### Screening point defects in crystals that contain nitrogen by change in volume per atom

We look for a crystal among 10 point defects in crystals that contain nitrogen with a change in volume per atom of 1.2 %, to within 0.2 %. Each candidate is calculated separately, using PBEsol in VASP.

The following table gives the distance to the site's neighbours for each candidate, as obtained in earlier calculations.

| candidate | crystal structure | defect | mean distance to neighbours (Å) |
|---|---|---|---|
| Ti2InN3 | P-3m1 | S-doped, cell of 24 atoms | 2.42 |
| HfN | zinc blende | B-doped, cell of 32 atoms | 2.23 |
| Sr3CrN3 | P6_3/m | Fe-doped, cell of 28 atoms | 1.74 |
| ScAlGa2N4 | Pm | Pb-doped, cell of 32 atoms | 2.26 |
| WMoN2 | P3m1 | In-doped, cell of 36 atoms | 2.37 |
| Si3Ge3N8 | Pm | Sn-doped, cell of 28 atoms | 1.98 |
| Sc3Al2N5 | I4/mmm | 16.7% Ti | 2.14 |
| Sc3InN4 | P2/c | 8.33% Ca | 2.33 |
| TaWMoN3 | P3m1 | Bi-doped, cell of 24 atoms | 2.46 |
| Sc2AlInN4 | I4/mmm | S-doped, cell of 32 atoms | 2.41 |

Among point defects in crystals that contain nitrogen, a larger distance to the site's neighbours has mostly gone with a larger change in volume per atom in earlier results, and the search uses this to choose the next candidate.

1. The first candidate is In-doped WMoN2, and its change in volume per atom comes out as 2.1 %.
2. Too high, so we choose a smaller distance to the site's neighbours. The next candidate is Pb-doped ScAlGa2N4 (2.26 Å), which gives 2.0 %.
3. Since the value is too high, we pick B-doped HfN, whose distance to the site's neighbours is smaller at 2.23 Å. The calculation gives 0.9 %.

At this point the search has run out of useful candidates. Based on what we have computed and on the rule we followed, the wanted crystal should have its distance to the site's neighbours somewhere between 2.23 Å and 2.26 Å. None of the remaining candidates does. The closest we came was B-doped HfN, with 0.9 %.